The search covers 12 films with (110) faces and seeks an electron affinity of 4.37 eV, within 0.10 eV. The electron affinity of each candidate is calculated separately with PBEsol+D3(BJ) in GPAW 26.7.0. All calculations start from structures relaxed beforehand with PBE. The band gap of the candidates, as obtained in earlier calculations, is summarised in the following table.

| candidate | crystal structure | film | band gap (eV) |
|---|---|---|---|
| BaSrCl4(110) | – | 10 Å, Sr at the surface | 4.53 |
| ZnO(110) | zinc blende | 9.8 Å | 1.09 |
| ZnSe(110) | zinc blende | 14.2 Å | 1.53 |
| Cd5Te3Se2(110) | – | 12 Å, Se at the surface | 0.99 |
| Hg3TeSe2(110) | – | 7 Å, Se at the surface | 0.51 |
| GaAgSe2(110) | I-42d | 6.4 Å | 1.57 |
| GaN(110) | zinc blende | 8.0 Å | 1.43 |
| BaCl2(110) | – | 10 Å, Ba at the surface | 4.78 |
| Sn(110) | diamond | 4.7 Å, H-capped | 1.30 |
| BAs(110) | zinc blende | 20.4 Å | 0.25 |
| HgTe(110) | – | 7 Å, Te at the surface | 0.72 |
| MgO(110) | rock salt | 9.0 Å | 2.05 |

Among films with (110) faces, a larger band gap mostly goes with a smaller value of electron affinity, according to earlier results. The search makes use of this.

1. Starting with ZnSe(110), the electron affinity is found to be 4.18 eV.
2. The result lies below the target. The search therefore moves to Sn(110), whose band gap is smaller at 1.30 eV, and obtains 3.52 eV.
3. The value for Sn(110) departs from the expected trend and moves away from the target. This shows that the band gap is not the sole influence. The search continues. To raise the value, the next candidate is Hg3TeSe2(110), with a smaller band gap of 0.51 eV. Its result is 4.91 eV.
4. A linear estimate from the last two results puts the target near a band gap of 0.82 eV. The nearest remaining candidate is HgTe(110) (0.72 eV), which yields 4.29 eV.

This is the crystal that was looked for, and the search ends.